Finding the biaxial strain in the (10-10) plane that gives Ga3AlN4 (P3m1) a chosen mean nearest-neighbour distance

The biaxial strain in the (10-10) plane is adjusted until the mean nearest-neighbour distance of Ga3AlN4 (P3m1) lies within 0.0006 Å of 1.9204 Å. Each run uses PBEsol as implemented in the unnamed plane-wave code. Only the settings -0.5, 0, +0.5 and +1 % are accessible in the calculations.

A first calculation is made at 0 %. It yields 1.9249 Å.
The value obtained so far was too high. It is known that stretching a crystal usually moves its atoms apart. The next run therefore used -0.5 %, on the side this points to. It gave 1.9200 Å.
This result lies within the tolerance, so the search ends here.